Using r2SCAN in the unnamed code, we search for the strain along [110] under uniaxial stress that gives Sc2AlGaN4 (I-4) a mean nearest-neighbour distance of 1.9642 Å, within a tolerance of 0.0002 Å. Keep in mind that the runs are limited to -3, -1.5, 0, +1.5 and +3 %.

Starting at 0 %, we obtain 1.9630 Å.

The current value is too low. From physics, stretching a crystal usually moves its atoms apart, so the search moves on to +1.5 %. The result is 1.9637 Å.

Drawing a straight line through the last two results, we expect the target at about +2.6 %. At +3 %, the nearest setting we can use, the result is 1.9643 Å.

That meets the target, so we stop after three runs.